Screening crystals of four elements by their mean nearest-neighbour distance

The task is to pick, from 8 crystals of four elements, one with a mean nearest-neighbour distance of 3.030 Å, allowing 0.030 Å either way. The mean nearest-neighbour distance of each candidate is calculated with PBE+D4+U in VASP, one at a time.

For each candidate we already know the mean atomic mass, as the following table shows.

| candidate | structure | mean atomic mass (u) |
|---|---|---|
| Cs2AlCuI6 | Fm-3m | 112 |
| ZnAlInO4 | R3m | 39 |
| Ga2Cu2SeS3 | C2 | 55 |
| In2Cu2SeS3 | C2 | 66 |
| Cs2AlCuCl6 | Fm-3m | 57 |
| MgAlInO4 | R3m | 33 |
| Cs2AlCuBr6 | Fm-3m | 84 |
| AlInCdO4 | R3m | 45 |

Our choice was guided by earlier results for crystals of four elements, which show that those with a higher mean atomic mass mostly also have a larger mean nearest-neighbour distance.

The calculation for ZnAlInO4, the first candidate, gives 1.942 Å.

That lies below the target, so we move to Cs2AlCuI6, which has a higher mean atomic mass of 112 u. The calculation gives 3.046 Å.

This crystal is therefore the one we set out to find, with 3.030 Å as the target, and no further candidates needed checking.